Aim: a crystal among 14 crystals of space group Cmmm that contain oxygen with a volume per atom of 9.77 Å³, within 0.20 Å³. Method: optB88-vdW in SIESTA, one candidate at a time.

The table lists the known mean atomic mass of each candidate.

| candidate | mean atomic mass (u) |
|---|---|
| LiNb2O5 | 34.1 |
| Zn2SnO4 | 44.8 |
| TaAlO4 | 45.3 |
| TiTaO4 | 48.8 |
| LaTaO4 | 64.0 |
| IrRuO4 | 59.5 |
| Zn2SiO4 | 31.8 |
| ScTaO4 | 48.3 |
| TiSiO4 | 23.3 |
| Ta2O5 | 63.1 |
| LuTaO4 | 70.0 |
| Zn2PbO4 | 57.4 |
| TiNbO4 | 34.1 |
| Mg3ZnO4 | 25.3 |

Among crystals of space group Cmmm that contain oxygen, a higher mean atomic mass has mostly gone with a larger volume per atom in earlier results. I let this guide my choice.

For the first candidate, TiTaO4, the result is 11.34 Å³.

With the result above the target, I go to a lower mean atomic mass and calculate LiNb2O5 (34.1 u). It gives 12.35 Å³.

The result for LiNb2O5 went against the expected direction, so the mean atomic mass is not all that matters. I carry on with the search. Since the result exceeds the target, I choose TiSiO4, with a lower mean atomic mass of 23.3 u. It yields 9.36 Å³.

Drawing a straight line through the last two results gives a mean atomic mass of about 24.8 u for the target. Of those left, Mg3ZnO4 is closest, at 25.3 u. The result is 9.75 Å³.

This is the crystal sought. The search is complete.